This problem asks for the biaxial strain in the (001) plane that brings the volume per atom of Ti3Sn (Cu3Au type) to 17.84 Å³, within 0.01 Å³. Each run is an r2SCAN calculation in VASP. Runs are possible at -1.6, -0.8, 0, +0.8 and +1.6 %, and at no intermediate or other setting.

The search begins at 0 %, where the result is 17.96 Å³. With the value too high, the choice of the next setting follows from physics: stretching a crystal usually gives it more volume. The run at −0.8 % gives 17.88 Å³. The result moved toward the target without reaching it, so −1.6 %, further on, is tried next. The result is 17.82 Å³. Since −1.6 % and −0.8 % are adjacent settings whose results enclose the target of 17.84 Å³, and neither lies within the tolerance, no suitable setting exists. The best available is −1.6 %, giving 17.82 Å³. A linear estimate between the two results puts the target at about −1.33 %.

All of the runs discussed above appear in the following table, in chronological order.

| strain (%) | volume per atom (Å³) |
|---|---|
| 0 | 17.96 |
| −0.8 | 17.88 |
| −1.6 | 17.82 |